# Selecting a crystal from films that contain cobalt by its density of states near the Fermi level

The target is a density of states near the Fermi level of 0.75 states/eV per atom, within 0.02 states/eV per atom, and the candidates are 10 films that contain cobalt. Calculations with r2SCAN in the unnamed code are run for one candidate after another.

For each candidate, the mean nearest-neighbour distance is already known from previous calculations and is listed below.

```
candidate             crystal structure                     film  mean nearest-neighbour distance (Å)
Co3Ni5Pt2Si20(11-20)                  –   9 Å, Pt at the surface                                 2.31
Co3Ni5Ir2Si20(11-20)                  –   9 Å, Ir at the surface                                 2.30
TiAlCoIr(110)                         –   8 Å, Ti at the surface                                 2.50
Co2Sn3Bi(101)                         –   8 Å, Bi at the surface                                 2.60
CoIrSiGe(100)                      P2_1                   18.4 Å                                 2.32
La2CoCuO6(11-20)                    R-3                    5.5 Å                                 1.94
Hf3CoPd2Ge3(010)                   Amm2                   17.7 Å                                 2.56
Ti2CoNi2Si4(11-20)                 P3m1                    3.8 Å                                 2.26
Ca5Zn4Co6Si10(100)                    –  10 Å, Zn at the surface                                 2.43
CoNi2PtSi4(010)                       –  12 Å, Pt at the surface                                 2.28
```

For films that contain cobalt, earlier results indicate that the density of states near the Fermi level is mostly higher where the mean nearest-neighbour distance is larger. The search uses this to decide which candidate to try.

For the first candidate, Co3Ni5Ir2Si20(11-20), the calculation gives 0.32 states/eV per atom. To bring the value up, the next candidate should have a larger mean nearest-neighbour distance. The choice is Co2Sn3Bi(101), at 2.60 Å, which gives 0.75 states/eV per atom. The search is complete after two runs, because this crystal matches the target within the tolerance.